**Biaxial strain in the (001) plane as a means to set the in-plane stress of Sc3InN (Pm-3m)**

The aim here is to find the biaxial strain in the (001) plane that gives Sc3InN (Pm-3m) an in-plane stress of -2.4 GPa, within 0.2 GPa. All runs use PBE, in Quantum ESPRESSO 7.5. Values can be obtained at -1, -0.5, +0.5 and +1 %, but not in between.

At +0.5 %, the first run gives 1.2 GPa. So far the value is too high. It is known that more stretching needs more tensile stress. The search therefore moves to -0.5 %, which gives -1.2 GPa. A linear estimate from the last two runs puts the target near -1.00 %. The closest available setting is -1 %, which gives -2.5 GPa. This lies close enough to the target of -2.4 GPa. The search stops after three runs.